### Screening films that contain gallium for a set value of surface energy

Goal: find which of 12 films that contain gallium has a surface energy of 0.46 J/m², within 0.06 J/m². Candidates are calculated one at a time with PBE in VASP 6.6.1. Earlier calculations have already provided the mean nearest-neighbour distance of every candidate:

| candidate | crystal structure | film | mean nearest-neighbour distance (Å) |
|---|---|---|---|
| Al2GaSb2As(11-20) | P3m1 | 4.3 Å | 2.536 |
| Sc2Al3GaN6(100) | C2/m | 9.1 Å | 1.974 |
| GaP(0001) | R-3m | 6.4 Å | 2.277 |
| Al2Ga2C3(11-20) | R-3m | 8.4 Å | 1.982 |
| BaLaGaO4(100) | I4mm | 9.9 Å | 2.137 |
| AlGaSbAs(11-20) | R3m | 8.5 Å | 2.529 |
| Al2GaAsP2(11-20) | P3m1 | 5.9 Å | 2.376 |
| Ga3AlN4(11-20) | P3m1 | 4.8 Å | 1.871 |
| Al2GaP3(010) | Cc | 17.5 Å | 2.366 |
| Ga2SbP(11-20) | R3m | 4.1 Å | 2.406 |
| Ga2Ni3Sb2(110) | C2/m | 10.9 Å | 2.415 |
| GaAuTe2(11-20) | R3m | 6.8 Å | 2.637 |

For films that contain gallium, earlier results link a larger mean nearest-neighbour distance mostly to a lower surface energy. The next candidate is chosen accordingly.

Starting with Ga2Ni3Sb2(110), we obtain a surface energy of 0.98 J/m². The result is above the target, so the next candidate has a larger mean nearest-neighbour distance. GaAuTe2(11-20), at 2.637 Å, gives 0.15 J/m². A linear estimate from the last two results places the target near a mean nearest-neighbour distance of 2.554 Å. The closest remaining candidate is Al2GaSb2As(11-20), at 2.536 Å, which gives 0.42 J/m². This crystal is therefore the one looked for. Search complete after three runs.